The biaxial strain in the (0001) plane needed for a given band gap of GeBi2Sb2Te7 (P3m1)

For GeBi2Sb2Te7 (P3m1), the task is to find the biaxial strain in the (0001) plane at which the band gap comes to 0.315 eV, give or take 0.006 eV. The runs were done with rev-vdW-DF2 in Quantum ESPRESSO. One thing to be aware of is that the setting cannot be varied freely. Runs are possible at -1, 0, +1 and +2 % and at no other values.

Starting at 0 %, the value is 0.266 eV. That lies below the target, and from one run there is no way to know the right direction. So I checked +1 %, and it gives 0.223 eV. A linear estimate from the last two runs suggests -1.1 %. I ran the nearest available setting, -1 %, and got 0.312 eV. This is close enough to the target of 0.315 eV, and the search ends after three runs.